**Finding the strain along [0001] under uniaxial stress that gives HfTi2V2N5 (R-3m) a chosen volume per atom**

The aim is a volume per atom of 9.69 Å³ for HfTi2V2N5 (R-3m), within 0.01 Å³, and the setting to vary is the strain along [0001] under uniaxial stress. Each run is a PET-OMat-S calculation in UPET. For this question I work with the settings -1.6, -0.8, 0, +0.8 and +1.6 % only, because those are the ones at which a run can be done.

My first calculation is at 0 %. It gives 9.75 Å³. The current result is too high. I use the fact that stretching a crystal usually gives it more volume, so -1.6 % is the natural next step. It gives 9.69 Å³. That is within the tolerance, so I stop here.